Which of 14 crystals that contain magnesium has an effective hole mass of 0.62 mₑ, within 0.08 mₑ? To answer this, the effective hole mass is computed with PBE, using GPAW, for one candidate at a time. Structural relaxation was done separately, with PBEsol, before the properties were calculated. Earlier calculations give the band gap of each candidate, as listed in the following table.

```
candidate,structure,band gap (eV)
MgZn2Te3,P-4m2,1.58
MgPbSe2,R-3m,0.71
Mg4SiGeO8,P3m1,4.05
MgSc4ZnO8,F-43m,3.66
MgZn2CdSe4,Pm,1.32
MgCdSe2,P3m1,1.39
MgZnGe2O6,R3,3.02
MgHgSe2,P3m1,0.31
MgHgSnSe2S2,C2,1.30
MgZnHgTe3,C222_1,0.90
MgZnHg2Te4,Pmm2,0.38
MgZn4CdO6,P3m1,0.38
MgZnSe2,P3m1,1.67
Mg2TeS,P-4m2,1.74
```

Among crystals that contain magnesium, a larger band gap has mostly gone with a larger effective hole mass in earlier results, and the search makes use of this.

For the first candidate, MgZn2Te3, the calculated effective hole mass is 0.29 mₑ. The value falls short of the target. The next choice is Mg2TeS, which has a larger band gap of 1.74 eV, and the calculation gives 0.56 mₑ. That result is within the tolerance, so this is the crystal that was sought.